The target was a lattice parameter c of 2.978 Å for IrO2 (rutile), within 0.070 Å, reached by varying the share of Ir replaced by W. The calculations used PBEsol in Quantum ESPRESSO 7.5. Runs were possible only at 0, 25, 50, 75 and 100 %.

Run 1 was made at 50 % and gave 3.129 Å.

The value was above the target. With a single run the direction was unknown, so a second run followed at 75 %, giving 2.785 Å. The target, 2.978 Å, was bracketed by 50 % and 75 % but not reached within the tolerance by either. Of the two, 50 % was closer and gave 3.129 Å. On a straight line between the results, the target fell at about 61 %.